The question was which of 9 films with (110) faces that contain palladium had a maximum atomic spin moment of 2.95 μB, within 0.05 μB. We calculated the maximum atomic spin moment one candidate at a time, with PBEsol in GPAW 26.7.0.

Each candidate had a mean nearest-neighbour distance from previous calculations. These values are listed below.

```
candidate      crystal structure                    film  mean nearest-neighbour distance (Å)
Fe2CoPd(110)              P4/mmm                   5.7 Å                                2.440
MnFeNiPd(110)               Pmm2                   8.5 Å                                2.446
Co4AgPd(110)                   –  7 Å, Ag at the surface                                2.400
Co4CuPd(110)                   –  7 Å, Cu at the surface                                2.369
FePdRh2(110)                   –  8 Å, Fe at the surface                                2.579
Co3Pd(110)                  Pmmm                   6.2 Å                                2.419
FeCoPd(110)                 I4mm                   9.7 Å                                2.410
Co2Pd(110)                     –  7 Å, Pd at the surface                                2.400
Co4PdIr(110)                   –  7 Å, Ir at the surface                                2.418
```

We relied on a trend seen in films with (110) faces that contain palladium. Where the mean nearest-neighbour distance was larger, the maximum atomic spin moment was mostly larger too. The next candidate was picked on that basis.

The first candidate was Co2Pd(110). Its maximum atomic spin moment came out as 1.92 μB. This was too low. We picked MnFeNiPd(110), with a larger mean nearest-neighbour distance of 2.446 Å. The result was 3.68 μB. From the last two results, a straight line pointed to a mean nearest-neighbour distance near 2.427 Å. We took Co3Pd(110), whose mean nearest-neighbour distance was 2.419 Å. It gave 1.87 μB. A straight line through the last two results put the target at a mean nearest-neighbour distance of about 2.435 Å. Of the crystals left, Fe2CoPd(110) came nearest, with 2.440 Å. It gave 2.93 μB. The crystal matched the target. We stopped here.